### Debye temperature among crystals of space group P3m1

The task is to find, among 11 crystals of space group P3m1, a crystal whose Debye temperature is 204.1 K to within 9.0 K. The Debye temperature is computed with PET-OMat-S in UPET 0.3.1, one crystal after another. From earlier calculations we have the following values of mean nearest-neighbour distance for the candidates.

```
candidate    mean nearest-neighbour distance (Å)
TiTaN                                       2.13
HfWC                                        2.19
Zn4TeSeS2                                   2.43
Nb2CoNi2Si4                                 2.37
Cd4TeSeS2                                   2.63
Mg3Zn2CdS6                                  2.42
MnZnCd2O4                                   2.10
NiPdGe                                      2.45
In3Sb2P                                     2.73
Cd7HgSe8                                    2.69
Hg4TeSeS2                                   2.65
```

Earlier results for crystals of space group P3m1 show that those with a larger mean nearest-neighbour distance mostly have a lower Debye temperature. We use this to decide which candidate to try next.

1. We start with HfWC and obtain 365.3 K.
2. The value exceeds the target, so Cd4TeSeS2, with a larger mean nearest-neighbour distance of 2.63 Å, comes next and gives 185.9 K.
3. The result is below target, so NiPdGe, with a smaller mean nearest-neighbour distance of 2.45 Å, is next. It gives 201.2 K.

We have found the crystal we were looking for, after three runs.